Our task is to find, among 8 crystals of space group I4/mmm that contain fluorine, a crystal whose band gap equals 4.267 eV within 0.200 eV. Calculations with r2SCAN+D3(BJ) in GPAW are carried out for one candidate at a time. It should be mentioned that the crystal structures had been relaxed with PBEsol before these values were calculated. For all candidates, the mean atomic mass is known in advance. The values are as follows.

| candidate | mean atomic mass (u) |
|---|---|
| Na5Br4F | 45.4 |
| K2HgCl2F2 | 55.4 |
| Ag5Br4F | 87.8 |
| Au5Br4F | 132.3 |
| K2MgCl2F2 | 30.2 |
| Cu5Br4F | 65.6 |
| K2CdCl2F2 | 42.8 |
| Li5Br4F | 37.3 |

Earlier results for crystals of space group I4/mmm that contain fluorine show that those with a higher mean atomic mass mostly have a smaller band gap. This guides the choice of the next candidate.

Starting with Ag5Br4F, we obtain 0.545 eV. The result falls short of the target. We therefore turn to K2MgCl2F2, whose mean atomic mass is lower at 30.2 u, and obtain 5.717 eV. A straight line through the last two results puts the target at a mean atomic mass of about 46.3 u. Of the remaining candidates, Na5Br4F comes nearest (45.4 u), and it gives 4.103 eV. This meets the requirement, and the search is complete after three runs.